### Searching crystals that contain manganese for a given Debye temperature

Question: which of 14 crystals that contain manganese has a Debye temperature of 389.03 K, within 10.00 K? The Debye temperature is calculated with MACE-MPA-0 in MACE, one candidate at a time. Each candidate's mean nearest-neighbour distance, as found in earlier calculations, is given in the table.

| candidate | mean nearest-neighbour distance (Å) |
|---|---|
| MnNiF6 (R-3) | 1.8632 |
| Mn3Co2NiSi6 (Cmmm) | 2.3775 |
| NbMnP2 (P-3m1) | 2.3813 |
| Mn3InC (Pm-3m) | 2.1589 |
| MnAsS (Pnma) | 2.3659 |
| MnFe2Ni5 (C222) | 2.4929 |
| ScMnAu4 (C2/m) | 2.8369 |
| Mn3Cu5Ag2 (P4/mmm) | 2.6369 |
| MnCo2Ni2Pt2Ru (P4/mmm) | 2.5562 |
| YMn6GeSn5 (P-6m2) | 2.7379 |
| Mn2Al (I4/mmm) | 2.4151 |
| MnS (R-3m) | 2.5586 |
| Mn2CdFe4Ge (R-3m) | 2.4307 |
| Ti2MnCdO6 (R3) | 1.9514 |

In earlier results for crystals that contain manganese, mean nearest-neighbour distances and Debye temperatures mostly move in opposite directions. A larger mean nearest-neighbour distance thus suggests a lower Debye temperature.

The first candidate is Mn2Al. Its Debye temperature comes out as 527.66 K.

The value exceeds the target, so the choice moves to a larger mean nearest-neighbour distance. ScMnAu4 (2.8369 Å) gives 232.34 K.

The last two results give a linear estimate of about 2.6131 Å for the mean nearest-neighbour distance. Among the rest, Mn3Cu5Ag2 (2.6369 Å) is nearest. It gives 269.18 K.

To raise the result, the next crystal has a smaller mean nearest-neighbour distance: Mn2CdFe4Ge, 2.4307 Å, giving 309.81 K.

After four runs, the search ends without a match. The results so far and the rule that guided the search put the wanted mean nearest-neighbour distance between 2.4151 Å and 2.4307 Å, but no untried candidate falls in that range. The closest result was that of Mn2CdFe4Ge, at 309.81 K.